Using CP2K with PBEsol, we looked for the biaxial strain in the (100) plane at which GaAlN2 (Pmn2_1) attains a minimum direct gap of 3.08 eV, accepting results within 0.04 eV. Runs are available at -3, 0, +1.5 and +3 % and at no other settings.

The first run, at +1.5 %, gives 2.53 eV.

Since the result is too low and one run alone does not show the direction, a second run followed at +3 %. It yields 2.24 eV.

The linear estimate based on the last two runs is about -1.3 %. Running at 0 %, the nearest setting on offer, gives 2.81 eV.

The result moved toward the target without reaching it, so the next run goes further, to -3 %. It yields 3.08 eV.

This is within the tolerance of the target value, so the search ends here after four runs.